We have 11 crystals of four elements and want the one whose effective electron mass is 0.24 mₑ, within 0.02 mₑ. Each candidate gets its own RPBE calculation in VASP 6.6.1, one after another. The crystal structures were relaxed beforehand with PBE, and these calculations start from those structures. Each candidate's band gap is already known from earlier calculations, and the table below lists them:

```
candidate	structure	band gap (eV)
YAlIn2N4	Cm	0.74
Na2Bi2TeS3	Cm	1.21
AlGaInAs3	Imm2	0.40
Ba2ZrSnO6	Fm-3m	3.74
YSc3GaN5	R3m	0.41
NbPb2SbO6	Amm2	1.70
NaLiNb2O6	R3	3.22
Al2Ga6P7N	Pm	0.83
AlGaIn2O6	R3	2.05
Ca2HfSnO6	Amm2	3.13
ScAlIn2N4	Cm	1.18
```

Among earlier results for crystals of four elements, those with a larger band gap mostly have a larger effective electron mass, so that is what guides the choice here.

We start with ScAlIn2N4, and its effective electron mass comes out as 0.18 mₑ. We're below the target, so we pick Na2Bi2TeS3, whose band gap of 1.21 eV is larger. That gives 0.23 mₑ. This is the one we wanted, and the search ends after two runs.